For AlAgS2 (P3m1), the share of Al replaced by Ga is to be found at which the transverse speed of sound comes to 2.7 km/s, with a tolerance of 0.1 km/s. The runs are done with HSE06 in VASP 6.6.1. Only the settings 0, 33.3, 66.7 and 100 % can be used for the runs.

A starting run at 66.7 % yields 2.3 km/s. The result is too low, and the direction cannot be told from a single run. At 100 %, 1.9 km/s is then found. The linear estimate from the last two runs is about 33 %. At 33.3 %, the closest setting available, 2.5 km/s is obtained. From a straight line through the last two results, the target is expected near 11 %. The run is made at 0 % and gives 2.8 km/s. Since the tolerance is satisfied, the search stops at this point, after four runs.

A complete list of the runs described above is given in the following table, in order of execution.

```json
[
  {"share replaced (%)": 66.7, "transverse speed of sound (km/s)": 2.3},
  {"share replaced (%)": 100, "transverse speed of sound (km/s)": 1.9},
  {"share replaced (%)": 33.3, "transverse speed of sound (km/s)": 2.5},
  {"share replaced (%)": 0, "transverse speed of sound (km/s)": 2.8}
]
```